You wanted to know at which share of As replaced by Sb Ga2In3As2P3 (Cm) has a volume per atom of 25.997 Å³, to within 0.100 Å³. I ran PBE in VASP at several settings to find out. The setup allows runs at 0, 25, 50, 75 and 100 %, but not at any other setting.

Starting at 50 %, the calculation gave 26.641 Å³. The value was above the target, so I added a run at 25 % to see the direction. That gave 26.047 Å³. This lands close enough to the target of 25.997 Å³, and the search ended after two runs.